The aim here is to find the strain along [100] under uniaxial stress at which TaCoIrRu (Pmmm) has a Fermi velocity of 3.92 ×10⁵ m/s, within 0.01 ×10⁵ m/s. The Fermi velocity was calculated with PBEsol in GPAW 26.7.0. The setting can take only the values -1.6, -0.8, 0, +0.8 and +1.6 %, and no other values were available for the calculations.

At -1.6 %, the first calculation yields 3.76 ×10⁵ m/s. Because the first run was made at an extreme setting and its value came out too low, the search can move in one direction only. With 0 %, the result is 3.85 ×10⁵ m/s. Fitting a straight line to the last two points gives an estimate of about +1.24 %. The next run is at the nearest available setting, +1.6 %, and gives 4.01 ×10⁵ m/s. A straight line through the last two runs reaches the target at about +0.70 %. The nearest available setting is +0.8 %, which gives 3.92 ×10⁵ m/s. The result falls within the tolerance, which completes the search after four runs.